At which biaxial strain in the (001) plane does the band gap of W3MoTe2S6 (Pm) reach 0.689 eV, within 0.009 eV? Calculations with r2SCAN+D3(BJ) in GPAW answer this. Each candidate setting must come from this list: -0.75, 0, +0.75 and +1.5 %.

Starting at +1.5 %, we get 0.662 eV. The search starts at an extreme setting, and the value there is too low. That leaves only one direction to go. Setting +0.75 % comes next and yields 0.706 eV. The target of 0.689 eV falls in the gap between neighbouring settings +0.75 % and +1.5 %, and both results miss it by more than the tolerance. The search therefore settles on the nearer one, +0.75 %, with 0.706 eV, and notes that a straight line between the two results meets the target at about +1.04 %.